# Finding a suitable density among crystals of space group Imm2 that contain phosphorus

We have 12 crystals of space group Imm2 that contain phosphorus and want one with a density of 4.39 g/cm³, within 0.09 g/cm³. The density is calculated for one candidate at a time, with MACE-MPA-0 using MACE.

The mean atomic mass is already known for every candidate and is listed in the table below.

| candidate | mean atomic mass (u) |
|---|---|
| AlGaInP3 | 50.74 |
| AlGa2P3 | 43.23 |
| In3SbAsP | 95.35 |
| In3SbP2 | 88.03 |
| B3P2N | 18.06 |
| Ga5P3N2 | 46.96 |
| Al4GaIn2P7 | 44.58 |
| Al3AsP2 | 36.30 |
| Al3P2N | 26.15 |
| Ga3P2N | 47.52 |
| GaIn2P3 | 65.38 |
| TaVP2 | 73.46 |

The choice is guided by earlier results for crystals of space group Imm2 that contain phosphorus. In these, a higher mean atomic mass mostly comes with a higher density.

For the first candidate, AlGa2P3, the density is 3.44 g/cm³.

Below the target: a higher mean atomic mass is needed, and AlGaInP3, at 50.74 u, gives 3.72 g/cm³.

A linear estimate from the two most recent results suggests a mean atomic mass of roughly 68.71 u. The closest candidate left is GaIn2P3, at 65.38 u, which yields 4.39 g/cm³.

With this result the search ends: this crystal is the one that was looked for.